**Finding the strain along [0001] under uniaxial stress at which LiAlO2 (R-3m) reaches a target minimum direct gap**

The minimum direct gap of LiAlO2 (R-3m) should come to 6.38 eV, within 0.01 eV. Calculations in Quantum ESPRESSO with PBEsol show at which strain along [0001] under uniaxial stress this happens. Runs are possible only at -0.5, 0, +0.5 and +1 %.

A run at 0 % opens the search with 6.47 eV.

The value is too high. To learn which way it moves, we run at -0.5 % as well and obtain 6.51 eV.

The linear estimate from the last two runs is about +1.12 %. We run at +1 %, the closest available setting, and get 6.38 eV.

The value falls within the tolerance. No further run is needed.